Targeting a specified volume per atom in NbAlO4 (Imm2) through control of biaxial strain in the (001) plane

The question addressed is which biaxial strain in the (001) plane brings the volume per atom of NbAlO4 (Imm2) to 17.077 Å³, within 0.010 Å³. Answers are obtained from PBE calculations carried out in VASP 6.6.1. Calculations are available only at the following settings: 0, +1, +2 and +3 %.

The initial setting is 0 %. This gives 16.942 Å³. The result up to this point is too low. Given that stretching a crystal usually gives it more volume, the setting +2 % is examined next. It gives 17.075 Å³. This agrees with the target of 17.077 Å³ within the tolerance, and the search ends after two runs.